We search among 11 crystals of three elements for one whose band gap equals 2.26 eV to within 0.20 eV. Each candidate is calculated in turn, using PBE0@PBE in GPAW 26.7.0. It should be kept in mind that the geometries come from a prior relaxation with PBEsol.

The mean atomic mass is already known for every candidate, and the table below lists it.

| candidate | structure | mean atomic mass (u) |
|---|---|---|
| LiClO4 | P4_2/nmc | 17.7 |
| ZnCd3Se4 | P3m1 | 89.8 |
| MgZnO2 | P-6m2 | 30.4 |
| Ga2PbO4 | Ama2 | 58.7 |
| AlAsO4 | P3_221 | 27.7 |
| MgZn3O4 | Pm | 35.6 |
| CdCO3 | R-3c | 34.5 |
| LiNbF6 | R-3 | 26.7 |
| AgBiSe2 | R-3m | 118.7 |
| MgCdO2 | P-4m2 | 42.2 |
| Y2InN3 | I4/mmm | 55.8 |

Since earlier results for crystals of three elements show that a higher mean atomic mass mostly goes with a smaller band gap, the mean atomic mass of each candidate serves as a guide in choosing which one to try.

Taking CdCO3 first, we obtain 5.47 eV.

That result is too high, so a crystal with a higher mean atomic mass comes next: Ga2PbO4, whose mean atomic mass is 58.7 u. It gives 5.49 eV.

Contrary to the rule of thumb, Ga2PbO4 takes us further from the target. The mean atomic mass evidently does not decide everything, and we carry on. Since the value lies above the target, we turn to a crystal with a higher mean atomic mass, namely ZnCd3Se4 with 89.8 u, and obtain 2.27 eV.

This is within the tolerance around the target of 2.26 eV, so the crystal sought has been found.